Choice of biaxial strain in the (110) plane for a target maximum zone-centre phonon frequency without LO shift in GaCo (CsCl type)

Task: find the biaxial strain in the (110) plane that brings the maximum zone-centre phonon frequency without LO shift of GaCo (CsCl type) to 238.88 cm⁻¹ (tolerance 0.50 cm⁻¹). Method: PBE, program: GPAW 26.7.0. The set of settings for which results can be obtained is limited to 0, +1, +2 and +3 %.

The search begins at 0 %, where the value is 228.19 cm⁻¹. The first run used a setting at one end of the range, and its value was too low. Only settings on one side remain, so the next run uses +1 %. It gives 232.35 cm⁻¹. From the last two runs, a straight line puts the target near +2.6 %. Taking the closest setting, +3 %, gives 238.61 cm⁻¹. The tolerance is met, so no further run is needed.